### The biaxial strain in the (0001) plane at which Al2InN3 (P3m1) reaches a target band gap

Which biaxial strain in the (0001) plane gives Al2InN3 (P3m1) a band gap of 1.578 eV, within 0.010 eV? We address this with r2SCAN+rVV10 calculations in VASP. All structures had been relaxed with PBEsol before these calculations. Calculations are available only at -3, -1.5, 0, +1.5 and +3 %.

Our first run uses +1.5 % and returns 1.627 eV. This is above the target. We probe a second setting, +3 %, to find the trend. The result is 1.639 eV. We draw a straight line through the last two results. It reaches the target at about -4.6 %. At -3 %, the nearest option, we obtain 1.376 eV. The target lies between the results at -3 % and +1.5 %, so the next run is at 0 %, between the two. It gives 1.581 eV. At 0 %, we obtain 1.581 eV. This satisfies the target of 1.578 eV. Interpolating the runs, we estimate that -0.04 % would give exactly 1.578 eV.